In2Ge2O7 (C2/m): adjusting pressure to reach a chosen lattice parameter b

This search fixes the pressure for which In2Ge2O7 (C2/m) reaches a lattice parameter b of 8.46 Å, give or take 0.02 Å. Calculations: revPBE+D3(BJ), CP2K 2026.2. We can run the calculations only at 0, 2.5, 5, 7.5 and 10 GPa.

At 0 GPa the calculation returns 8.89 Å. So far the value is too high, and pressure usually shortens the lattice parameters. This points to 5 GPa as the next setting. It gives 8.68 Å.

We fit a straight line to the last two runs, which hits the target near 10.2 GPa. The run at 10 GPa, closest to that, gives 8.46 Å. The result falls within the tolerance, and the search ends.